**Finding the pressure that gives Cu3Ag3SnSb (Pmm2) a chosen lattice parameter b**

Goal: a lattice parameter b of 5.90 Å for Cu3Ag3SnSb (Pmm2), within 0.01 Å, by choosing the pressure. Method: PET-OMat-S, run in UPET 0.3.1. Runs are available only at 0, 4, 8 and 16 GPa.

At 16 GPa, the first run yields 5.64 Å. At this point the value is too low. A known fact helps here: pressure usually shortens the lattice parameters. It points the search toward 8 GPa. The value for 8 GPa is 5.75 Å.

Fitting a straight line to the last two runs gives about -2.9 GPa. So the next run is at 0 GPa. It gives 5.89 Å. The target is reached at 0 GPa, with 5.89 Å. This took three runs.

Here is the full list of runs, in the order in which they were made.

```
pressure (GPa)  b (Å)
16               5.64
8                5.75
0                5.89
```